At which biaxial strain in the (0001) plane does the density of Ge2Sb2Te5 (P-3m1) come to 6.14 g/cm³, within 0.01 g/cm³? This was determined from rev-vdW-DF2 calculations in VASP. Within this study, runs can be made at -1.2, 0, +1.2 and +2.4 % and at no other setting.

Our initial setting of +1.2 % gives 6.20 g/cm³.

At this stage the result was too high. It is known that stretching a crystal usually lowers its density, so +2.4 % was chosen next, giving 6.13 g/cm³. No further settings were tried, as this value falls within the tolerance. The search thus required two runs.